Progress report: searching crystals of three elements for a given transverse speed of sound

This search covers 13 crystals of three elements. The target is a transverse speed of sound of 2.7 km/s, with a tolerance of 0.1 km/s, and I calculate the candidates singly with HSE06 in VASP. The table below gives the mean nearest-neighbour distance of each candidate, as known from earlier calculations.

<table>
<tr><th>candidate</th><th>structure</th><th>mean nearest-neighbour distance (Å)</th></tr>
<tr><td>B2AsN</td><td>P-4m2</td><td>1.7718</td></tr>
<tr><td>CdSiP2</td><td>I-42d</td><td>2.3309</td></tr>
<tr><td>ScInS2</td><td>R-3m</td><td>2.7371</td></tr>
<tr><td>HfIrSb</td><td>half-Heusler</td><td>2.7146</td></tr>
<tr><td>AlCuSe2</td><td>I-42d</td><td>2.4112</td></tr>
<tr><td>B2SbAs</td><td>P-4m2</td><td>2.1565</td></tr>
<tr><td>MgZnO2</td><td>P3m1</td><td>1.9764</td></tr>
<tr><td>Cs2PtCl6</td><td>Fm-3m</td><td>2.6333</td></tr>
<tr><td>AgGaS2</td><td>P3m1</td><td>2.4451</td></tr>
<tr><td>Mg4Te3S</td><td>Cm</td><td>2.6269</td></tr>
<tr><td>NbCoGe</td><td>half-Heusler</td><td>2.4403</td></tr>
<tr><td>ZrIrSb</td><td>half-Heusler</td><td>2.7285</td></tr>
<tr><td>CsZnP</td><td>P-6m2</td><td>2.8433</td></tr>
</table>

To choose the next candidate, I relied on earlier results for crystals of three elements: in these, a larger mean nearest-neighbour distance mostly comes with a lower transverse speed of sound.

Starting with CsZnP, I get 2.3 km/s for the transverse speed of sound. Since the result is too low, I moved to ScInS2, whose mean nearest-neighbour distance is smaller at 2.7371 Å. The result is 2.7 km/s. I therefore ended the search here, since this is the crystal I set out to find.